Which strain along [1-100] under uniaxial stress gives Ru (hcp) a phonon-limited resistivity at 300 K of 6.91 μΩ cm, within 0.08 μΩ cm? To find out, we calculate the phonon-limited resistivity at 300 K with r2SCAN in the unnamed plane-wave code at several settings. Only the settings 0, +1.2, +2.4 and +3.6 % are open to calculation, and no values in between can be tried.

We begin at +2.4 % and obtain 7.08 μΩ cm.
This is too high, and a single run does not tell us which way to go. A second run at +3.6 % gives 7.56 μΩ cm.
The result moved the wrong way, so the next run is at 0 %, in the opposite direction. It gives 6.44 μΩ cm.
A linear estimate from the last two runs puts the target near +1.5 %. The nearest setting we can use is +1.2 %, and it gives 6.70 μΩ cm.
No available setting meets the tolerance. The neighbours +1.2 % and +2.4 % bracket 6.91 μΩ cm, yet both miss it by too much. The best we can offer is +2.4 %, which gives 7.08 μΩ cm. Interpolating linearly between them puts the target at roughly +1.9 %.